Pressure as a control on the change in volume per atom of Si7Ge (Cm)

Which pressure gives Si7Ge (Cm) a change in volume per atom of -2.224 %, within 0.080 %? We answer this with PET-MAD-S 1.6 calculations in UPET. Here the calculation accepts only a few settings, namely 0.5, 1, 1.5 and 2 GPa.

A first calculation at 1.5 GPa gives -1.682 %. The result is above the target. To find the direction, we run at 0.5 GPa as well, and obtain -0.578 %.

A straight line through the last two runs reaches the target at about 1.99 GPa. The nearest available setting is 2 GPa, which gives -2.209 %. This result meets the target within the tolerance, and the search ends.